Which of 9 point defects in crystals that contain nitrogen has a change in volume per atom of 0.95 %, within 0.20 %, is examined here with PET-OMAD-S in UPET, the change in volume per atom being calculated for one candidate at a time. As a starting point, the distance to the site's neighbours of each candidate, as determined in earlier calculations, is shown below.

```
candidate  crystal structure                                                                 defect  mean distance to neighbours (Å)
ScInN2                  P2/m                                              C-doped, cell of 24 atoms                             2.27
InAlN2                  P3m1  Ge-doped, −0.75% biaxial strain in the (0001) plane, cell of 32 atoms                             1.94
ZrTiN2                  P3m1                                                                16.7% C                             2.15
Zr4C3N                  R-3m                                              P-doped, cell of 32 atoms                             2.45
TaNbN2                   P-6                                                                16.7% W                             2.00
TaNb2CN2                Immm                                                                 10% Hf                             2.20
GaAlN2                  P3m1                                              B-doped, cell of 36 atoms                             1.65
B3AsN2                  P3m1                                              S-doped, cell of 24 atoms                             1.90
Ga2PN                   P3m1                                             Te-doped, cell of 36 atoms                             2.53
```

Among point defects in crystals that contain nitrogen, a larger distance to the site's neighbours has been found in earlier results to go mostly with a larger change in volume per atom, and the selection was guided accordingly.

The first candidate is TaNb2CN2 with 10% Hf, for which a change in volume per atom of 0.53 % is obtained. The result lies below the target. Accordingly, C-doped ScInN2, whose distance to the site's neighbours of 2.27 Å is larger, is calculated next and gives 0.99 %. The target of 0.95 % is reached within the tolerance, and the search was completed after two runs with this crystal.